### Setting the volume per atom of TiTaAl3Co3 (Pmm2) through the choice of pressure

Task: find the pressure at which TiTaAl3Co3 (Pmm2) has a volume per atom of 12.88 Å³ ± 0.02 Å³, using PBEsol in VASP. No setting other than 0, 1.5, 3, 4.5 and 6 GPa can be run.

We start at 0 GPa and obtain 13.25 Å³. So far the result is too high, and pressure lowers the volume per atom. The search therefore moves to 1.5 GPa and obtains 13.13 Å³. A linear estimate based on the last two runs gives about 4.6 GPa. The closest setting available is 4.5 GPa, with 12.92 Å³. Right direction, too small a step. The next run is further on, at 6 GPa, and gives 12.82 Å³. The target 12.88 Å³ is bracketed by the neighbouring settings 4.5 GPa and 6 GPa, but neither result is close enough, so the search stops without a hit. 4.5 GPa is closest at 12.92 Å³. Interpolating linearly yields about 5.1 GPa.